Our goal is a crystal with a maximum zone-centre phonon frequency without LO shift of 834 cm⁻¹, allowing 20 cm⁻¹ either way. There are 13 crystals of space group Immm to choose from, and each calculation, done with PBEsol in VASP 6.6.1, covers one of them.

Here is the mean nearest-neighbour distance of each candidate, taken from earlier calculations.

| candidate | mean nearest-neighbour distance (Å) |
|---|---|
| SrZn2O3 | 2.101 |
| Al2BN3 | 1.865 |
| BaS2 | 2.458 |
| LiC | 1.719 |
| HfSi2SnO8 | 1.843 |
| Pt2Mo | 2.715 |
| YSc2In2N5 | 2.276 |
| TiSi2SnO8 | 1.833 |
| Y2Sc3N5 | 2.275 |
| SiGe3O8 | 1.831 |
| YGa2N3 | 2.124 |
| Ca2CuO3 | 2.038 |
| SiSn3O8 | 1.905 |

To choose the next candidate, we use a trend from earlier results for crystals of space group Immm: where the mean nearest-neighbour distance is larger, the maximum zone-centre phonon frequency without LO shift is mostly lower.

Our first calculation is for LiC, and it gives a maximum zone-centre phonon frequency without LO shift of 1886 cm⁻¹. Since the result exceeds the target, the next candidate has a larger mean nearest-neighbour distance. This is BaS2 (2.458 Å), which gives 470 cm⁻¹. From the last two results, a straight line points to a mean nearest-neighbour distance of about 2.268 Å. Among those left, Y2Sc3N5 is closest with 2.275 Å. The calculation gives 625 cm⁻¹. Using a linear estimate through the last two points, we aim for a mean nearest-neighbour distance of about 2.028 Å. That leads us to Ca2CuO3, with 2.038 Å, and the result is 658 cm⁻¹. Being below the target, the result points to a smaller mean nearest-neighbour distance. For Al2BN3 (mean nearest-neighbour distance 1.865 Å), the calculation gave 803 cm⁻¹. The last two results define a straight line that meets the target at a mean nearest-neighbour distance of around 1.828 Å. The nearest remaining crystal is SiGe3O8 (1.831 Å), which gives 847 cm⁻¹. So this crystal is the one we were looking for.